**Setting the biaxial strain in the (0001) plane to reach a wanted density for GeSnSeS (R3m)**

Let us find the biaxial strain in the (0001) plane at which GeSnSeS (R3m) reaches a density of 5.542 g/cm³, to within 0.010 g/cm³. We try settings one at a time, calculating each with Quantum ESPRESSO 7.5 at the PBEsol level. The available settings are limited to -1.5, 0, +1.5 and +3 %.

Our first try is at 0 %, and it comes out at 5.516 g/cm³. The current value is too low, and stretching a crystal usually lowers its density. Both together point to −1.5 % as the next setting. Running it gives 5.586 g/cm³. Here the search runs out of settings. Between the neighbours −1.5 % and 0 % the result passes through 5.542 g/cm³, but neither lands within the tolerance. We report 0 % as the closest, with 5.516 g/cm³, and note that a straight line between the two results meets the target at about −0.6 %.